The biaxial strain in the (110) plane at which W (bcc) attains a chosen volume per atom

For W (bcc), we searched for the biaxial strain in the (110) plane that brings the volume per atom to 16.778 Å³, allowing a deviation of 0.020 Å³, using revPBE as implemented in SIESTA. Runs are available at 0, +0.75, +1.5 and +2.25 % and at no other settings.

A first run at +1.5 % returns 16.628 Å³. The value so far is too low. Since stretching a crystal usually gives it more volume, the next run moved to +2.25 %, which gave 16.779 Å³. The value 16.779 Å³ at +2.25 % is close enough to 16.778 Å³, which completes the search in two runs.